# Finding the share of Ba replaced by Sr that gives Ba3Si6N2O12 (P-3) a chosen mean nearest-neighbour distance

What share of Ba replaced by Sr brings the mean nearest-neighbour distance of Ba3Si6N2O12 (P-3) to 1.7629 Å? We accept anything within 0.0010 Å and find it with r2SCAN calculations in VASP. Keep in mind that runs are possible only at 0, 33.3, 66.7 and 100 %, and at no other setting.

The first run is at 33.3 %, and it gives 1.7661 Å. That is too high, and from one run we can't tell which way to go. So we try 0 % as well, which gives 1.7736 Å.

We moved away from the target there. So the next run is on the other side, at 100 %, and gives 1.7571 Å. A straight line through the last two runs reaches the target at about 65 %. The nearest setting we can use is 66.7 %, and it gives 1.7603 Å. So the search ends without a setting that works. The results for 33.3 % and 66.7 % sit on either side of 1.7629 Å, and each is outside the tolerance. Of the two, 66.7 % comes closest, with 1.7603 Å. Drawing a straight line between them, we would reach the target at roughly 52 %.